### Finding a crystal with a chosen band gap among crystals that contain aluminium

Which of these 13 crystals that contain aluminium has a band gap of 2.279 eV, within 0.100 eV? We calculate the band gap for one candidate at a time, using HSE06@PBE in GPAW 26.7.0. A different method, LDA, was used earlier to relax the crystal structures.

Here is the mean atomic mass of each candidate, which is already known:

| candidate | structure | mean atomic mass (u) |
|---|---|---|
| Ga3AlAs4 | P-4m2 | 67 |
| YAlGa2P4 | Pm | 47 |
| Al2InP3 | I-4m2 | 44 |
| GaAlAs2 | P-4m2 | 62 |
| Al2AsP | Pmn2_1 | 40 |
| ZnAlBiS4 | I-4 | 61 |
| Al2GaInO6 | Cm | 33 |
| AlGa2InO6 | R3 | 38 |
| Al2GaN3 | P6_3mc | 28 |
| LaAlO3 | cubic perovskite | 43 |
| Al3GaSb4 | P-4m2 | 80 |
| AlInAsP | Pm | 62 |
| AlGa3Sb4 | Amm2 | 90 |

We can use a trend seen in earlier results for crystals that contain aluminium. Those with a higher mean atomic mass mostly have a smaller band gap, which tells us where to look. The first candidate is LaAlO3, which gives 5.213 eV. The value is above the target. We move to a higher mean atomic mass and pick AlGa3Sb4, with 90 u, which gives 1.003 eV. The linear estimate from the last two results is a mean atomic mass of about 76 u. Among those left, Al3GaSb4 is nearest at 80 u, and its result is 1.451 eV. Too low. So we look for a lower mean atomic mass and choose Ga3AlAs4, at 67 u. Its result is 1.754 eV. A linear estimate based on the last two results points to a mean atomic mass of about 44 u. We pick Al2InP3, whose mean atomic mass of 44 u is nearest among the remaining crystals, and get 2.224 eV. That is the crystal we wanted. The search ends here.